Calculations with PET-OMat-S in UPET were performed for one candidate at a time, to identify which of 12 crystals that contain tantalum has a maximum zone-centre phonon frequency without LO shift of 271 cm⁻¹ within 20 cm⁻¹. Each candidate is listed below with its mean atomic mass, which was available before the search.

| candidate | structure | mean atomic mass (u) |
|---|---|---|
| ScTaPb2O6 | Amm2 | 73.63 |
| TaAlAgRu | I-4m2 | 104.22 |
| Ta3Mo3C4 | P3m1 | 87.87 |
| LaTaSe4 | Cmc2_1 | 105.96 |
| TaRuC2 | P4/mmm | 76.51 |
| TaNbWC3 | P3m1 | 82.29 |
| Ta5CrC6 | C2/m | 85.73 |
| ZrTaSi2 | P4/mmm | 82.09 |
| LiScTa | P6_3/mmc | 77.62 |
| TaCo2Ir | P4/mmm | 122.76 |
| TaVSe5 | I4mm | 89.54 |
| TaCo4Ni3Si4 | Pm | 58.76 |

The choice of candidates relied on earlier results for crystals that contain tantalum, in which the maximum zone-centre phonon frequency without LO shift is mostly lower where the mean atomic mass is higher.

For LiScTa, the first candidate, the calculated maximum zone-centre phonon frequency without LO shift is 424 cm⁻¹.

The result is too high. The next candidate, TaVSe5, has a higher mean atomic mass (89.54 u) and gives 277 cm⁻¹.

With this result within the tolerance, the search is complete. It required two runs.